PBE calculations in VASP 6.6.1 are used to find the strain along [100] under uniaxial stress that gives Cs2LaTa2O8 (P4/mmm) a density of 6.301 g/cm³. A result within 0.006 g/cm³ counts as a match. The choice of setting is limited to -1.6, -0.8, 0, +0.8 and +1.6 %.

First run: 6.289 g/cm³ at 0 %.

The value so far is too low. It is known that stretching a crystal usually lowers its density. The next setting is therefore -0.8 %. It gives 6.321 g/cm³.

The search ends without a match. The target of 6.301 g/cm³ falls between the results for the neighbouring settings -0.8 % and 0 %. Neither result is within the tolerance. The best is 0 %, with 6.289 g/cm³. A straight line between them would reach the target at about -0.30 %.